To find the biaxial strain in the (100) plane at which the volume per atom of WMo3N2 (Imm2) comes to 12.128 Å³ within 0.030 Å³, we ran PBE calculations in VASP. Calculations could be set up at -1.6, -0.8, 0, +0.8 and +1.6 % and at no other settings.

The first run, at +1.6 %, gave 12.556 Å³. Because stretching a crystal usually gives it more volume and the last result was too high, the next setting followed directly: +0.8 %. Its run gave 12.409 Å³. Drawing a straight line through the last two results put the target near -0.73 %. The closest setting we could use was -0.8 %. It gave 12.119 Å³. This was close enough to 12.128 Å³, which ended the search after three runs.